To find a Young's modulus of 258.6 GPa, within 7.0 GPa, among 10 crystals of four elements, we calculate the Young's modulus of single candidates in turn, with SevenNet-0 in SevenNet 0.13.0. For each candidate, the table lists the volume per atom from earlier calculations.

```
candidate         volume per atom (Å³)
TiCdSO2 (P4/mmm)                14.749
TiGaInAs3 (P3m1)                25.598
Y2TaAs3O (Immm)                 21.691
Al4BSbAs4 (Imm2)                22.272
YAl3In2N6 (Cm)                  13.537
Zn2CdCuO4 (Pm)                  13.295
Zn3Be3Se2S4 (Cm)                18.383
Hf2SiSnO8 (Pmmm)                11.537
Hf2TiNbN4 (Cmmm)                11.134
TiSi2SnO8 (Pm)                   9.792
```

A useful guide comes from earlier results for crystals of four elements. Those with a larger volume per atom mostly have a lower Young's modulus, so we pick candidates with this in mind.

First we calculate TiGaInAs3 and find 38.3 GPa. We fall short of the target, so the next candidate is YAl3In2N6, with a smaller volume per atom of 13.537 Å³. Its result is 168.2 GPa. Too low, then, and so the next candidate should have a smaller volume per atom. We take TiSi2SnO8 (9.792 Å³) and find 312.0 GPa. A linear estimate from the last two results points to a volume per atom of about 11.183 Å³. Of those left, Hf2TiNbN4 is nearest at 11.134 Å³. It gives 254.3 GPa. This is the crystal we were looking for, and the search ends here after four runs.